Which of 13 crystals of space group Cm has a formation energy of -1.13 eV/atom, to within 0.10 eV/atom? The formation energy is calculated for one candidate at a time, with PBEsol in ABINIT 10.8.3. The following table gives the volume per atom for each candidate, as found in earlier calculations.

```
candidate	volume per atom (Å³)
Y2VAlO7	13.899
GeSnSe2	23.984
Ga4Sb2AsP	24.728
Al3GaInAs5	23.801
Sc2TiSiO7	12.149
Y2VGaO7	14.245
HfAlGaMoO8	12.210
Y2VInO7	15.319
Li3AlGa2O6	10.541
Al2GaSbP2	22.880
Al2GaSb2P	25.733
Mg2ZnCdS4	22.203
Tl2Bi2TeSe3	29.970
```

Earlier results for crystals of space group Cm show that those with a larger volume per atom mostly have a higher formation energy, and we use this to guide the choice.

First, Ga4Sb2AsP is calculated, giving a formation energy of -0.19 eV/atom.

The value lies above the target, and the next choice is therefore Mg2ZnCdS4, with a smaller volume per atom of 22.203 Å³. Its result is -1.07 eV/atom.

This is the crystal we were looking for, so the search stops here.